### Target density in crystals of space group R-3m

We look for a density of 6.5 g/cm³, within 0.1 g/cm³, among 10 crystals of space group R-3m. Each candidate gets its own PET-OMAD-S calculation in UPET.

The table lists the mean atomic mass of each candidate, which is already known:

```
candidate,mean atomic mass (u)
CoCuO2,39
Cu2O,48
MgZn3O4,36
In4Se3,99
SnPb,163
LiHF2,11
TaAl2B6,33
TiAl2B6,19
CuInS2,61
As3P,64
```

Among crystals of space group R-3m, those with a higher mean atomic mass mostly have a higher density. We use this trend to choose the next candidate.

For the first candidate, TiAl2B6, the density is 3.6 g/cm³. This is too low. The next candidate should have a higher mean atomic mass. In4Se3, at 99 u, gives 6.5 g/cm³. This crystal meets the target. No further candidates are needed.